Among 11 crystals of three elements, I looked for one with a transverse speed of sound of 1.937 km/s (within 0.100 km/s), calculating candidates one by one with PET-MAD-S 1.6 in UPET 0.3.1. The candidates and their known mean atomic masses are as follows.

```
candidate,structure,mean atomic mass (u)
LiBeSb,P6_3/mmc,45.90
Ti3Al2W,P4/mmm,63.57
Sc3AlN4,Pmmm,27.23
In2AsP,I-42d,83.88
PtSn3S8,R-3m,67.31
MgIn2As,Cm,82.22
BaAgAs,P6_3/mmc,106.71
GaB2P3,I-4m2,30.71
GePb3C2,P2_1,119.71
Ti2AlGa,Pmmm,48.11
Mg2TaN3,C2/m,45.26
```

The choice of the next candidate is guided by earlier results for crystals of three elements, in which a higher mean atomic mass mostly coincided with a lower transverse speed of sound. For the first candidate, LiBeSb, the transverse speed of sound comes out as 2.576 km/s. Since the result is above the target, I chose a crystal with a higher mean atomic mass, namely Ti3Al2W (63.57 u), which gave 2.961 km/s. For Ti3Al2W, the outcome departed from the target instead of approaching it, indicating that the mean atomic mass is only a rough guide. Since the result is above the target, I chose a crystal with a higher mean atomic mass, namely In2AsP (83.88 u), which gave 2.284 km/s. The value is too high. Moving to a higher mean atomic mass, the next candidate was BaAgAs, with 106.71 u, and it gave 2.268 km/s. Since the result is above the target, I chose a crystal with a higher mean atomic mass, namely GePb3C2 (119.71 u), which gave 1.959 km/s. This crystal is accordingly the one that was being looked for, and no further candidates need to be examined.